Which of 9 crystals of space group Pnnm has a mean nearest-neighbour distance of 2.52 Å, within 0.01 Å? The mean nearest-neighbour distance is calculated for one candidate at a time with r2SCAN+rVV10 in the unnamed code.

The candidates and their known mean atomic mass are as follows:

```
candidate	mean atomic mass (u)
MgNb2S4	48.3
Co2C	43.3
RuP2	54.3
Bi2SO2	96.4
InSe	96.9
InS	73.4
RuSb2	114.9
RuAs2	83.6
NiSb2	100.7
```

The choice is guided by a trend seen in earlier results for crystals of space group Pnnm: those with a higher mean atomic mass mostly show a larger mean nearest-neighbour distance. For the first candidate, Co2C, the result is 1.88 Å. To bring the value up, a crystal with a higher mean atomic mass is chosen: RuSb2, at 114.9 u. It gives 2.63 Å. On a straight line through the two latest results, the target corresponds to a mean atomic mass near 104.4 u. Next is NiSb2, the closest of those left at 100.7 u. It gives 2.53 Å. That matches the target of 2.52 Å, and the search stops with this crystal.